**Which biaxial strain in the (0001) plane gives MgGeN2 (P3m1) the band gap we want**

Using MS2 in VASP 6.6.1, we look for the biaxial strain in the (0001) plane at which MgGeN2 (P3m1) reaches a band gap of 0.33 eV, allowing 0.01 eV either way. The available settings are -2.25, -1.5, -0.75 and 0 %, and no others can be run.

At -2.25 %, the first calculation gives 0.56 eV. The first run already used the setting at one end of the range, and the result came out too high. That leaves only the settings on one side, so the next run uses -0.75 %, which gives 0.41 eV. The last two runs, joined by a straight line, point to about +0.05 %. So we take 0 %, the closest available setting, which gives 0.33 eV. The target of 0.33 eV is met within the tolerance, and the search ends here.